We seek the pressure at which Mg3ZnO4 (Pm-3m) has a minimum direct gap of 3.84 eV, to within 0.05 eV. The minimum direct gap is calculated with PBEsol using FLEUR MaX-R8.1. Consider only 0, 5, 10, 15 and 20 GPa, since runs at any other setting are not possible here.

A first calculation at 0 GPa gives 3.38 eV. The first value is too low, and it was obtained at an end of the range. Only one direction is left. Setting 10 GPa gives 3.86 eV. The result is within the tolerance of the target value, so no further run is needed. The search took two runs.